This section searches 12 crystals that contain zinc for one with an effective hole mass of 0.203 mₑ. A deviation of 0.020 mₑ is allowed. Each candidate is calculated separately with PBE in GPAW.

The next table shows one value per candidate. It is the minimum direct gap, taken from earlier calculations.

\begin{tabular}{lrr}
\hline
candidate & structure & minimum direct gap (eV) \\
\hline
Zn3BeS4 & P3m1 & 2.50 \\
Zn2Cd3HgTe6 & P3m1 & 0.30 \\
ZnSnTe2 & P6\_3mc & 0.86 \\
ZnIn2S4 & spinel & 1.22 \\
Mg2ZnCdO4 & P4mm & 1.76 \\
Na2ZnS2 & Ibam & 2.37 \\
HfZnP2 & R3m & 1.53 \\
Zn4CdTe4S & Imm2 & 0.92 \\
ZnS & zinc blende & 2.02 \\
Zn3Te2S & Cm & 0.63 \\
Mg3Zn4CdTe8 & Pm & 1.24 \\
ZnS & P6\_3mc & 2.04 \\
\hline
\end{tabular}

Among crystals that contain zinc, a larger minimum direct gap mostly goes with a larger effective hole mass. This is known from earlier results. It helps us choose the next candidate. For the first run, I chose Zn2Cd3HgTe6. Its calculated effective hole mass is 0.119 mₑ. This is too low. The next choice is ZnSnTe2, which has a larger minimum direct gap of 0.86 eV. Its result is 0.375 mₑ. A linear estimate from the last two results gives a minimum direct gap of about 0.48 eV. The closest remaining candidate is Zn3Te2S, at 0.63 eV. Its result is 0.211 mₑ. The target of 0.203 mₑ is met within the tolerance. The search over crystals took three runs.